### The elastic constant C12 of crystals that contain magnesium and the search for a match

Can one of 10 crystals that contain magnesium reach an elastic constant C12 of 44.6 GPa? A match within 0.9 GPa counts. We test candidates one after another with AM05, run in VASP 6.6.1. Earlier calculations give the mean nearest-neighbour distance of each candidate. The table lists them.

```
candidate             mean nearest-neighbour distance (Å)
Mg2Si (antifluorite)                               2.7399
MgS (rock salt)                                    2.5929
SrMgS2 (P4/mmm)                                    2.8364
MgS (wurtzite)                                     2.4517
SrMgO2 (P4/mmm)                                    2.3987
SrMgTe2 (P4/mmm)                                   3.1729
Mg2Ge (antifluorite)                               2.7617
Mg2AlCuSe4 (I-42m)                                 2.4532
Mg2SeS (P-4m2)                                     2.4946
Mg2Sn (antifluorite)                               2.9315
```

A rule of thumb guides the next pick. In earlier results for crystals that contain magnesium, those with a larger mean nearest-neighbour distance mostly have a lower elastic constant C12. We start with SrMgO2. The result is 67.2 GPa. The result is above the target. We turn to a crystal with a larger mean nearest-neighbour distance: SrMgS2, at 2.8364 Å. Its result is 44.1 GPa. The result is within the tolerance of the target value. This crystal is the answer.